We search for the pressure that brings the band gap of AlN (wurtzite) to 5.34 eV ± 0.02 eV. All runs use r2SCAN+D4 in the unnamed code. Calculations can be done at 0, 3, 6, 9 and 12 GPa only.

The search begins at 0 GPa, which gives 4.95 eV.

The first run used a setting at one end of the range. Its result was too low. Only settings on one side remain, so the next run uses 3 GPa. It gives 5.07 eV.

A linear estimate from the last two runs puts the target near 9.7 GPa. We run at 9 GPa, the closest setting, and get 5.30 eV.

That moved toward the target but fell short. At 12 GPa, further on, the result is 5.40 eV.

The target of 5.34 eV lies between the results for 9 GPa and 12 GPa, which are neighbouring settings. Neither result is within the tolerance. The closest is 9 GPa, with 5.30 eV. A straight line between the two results reaches the target at about 10.2 GPa.